### Choosing the biaxial strain in the (111) plane for a set volume per atom in Ga8AsP7 (F-43m)

The question is which biaxial strain in the (111) plane brings the volume per atom of Ga8AsP7 (F-43m) to 21.44 Å³ within 0.04 Å³. It is answered by runs with PBE in Quantum ESPRESSO. Results can be obtained at 0, +0.75, +1.5 and +2.25 % only.

The first run, at 0 %, gives 21.16 Å³. So far the value is too low. It is known that stretching a crystal usually gives it more volume. This points to +0.75 % as the next setting. The result is 21.42 Å³. This matches the target of 21.44 Å³ within the tolerance. The search stops here.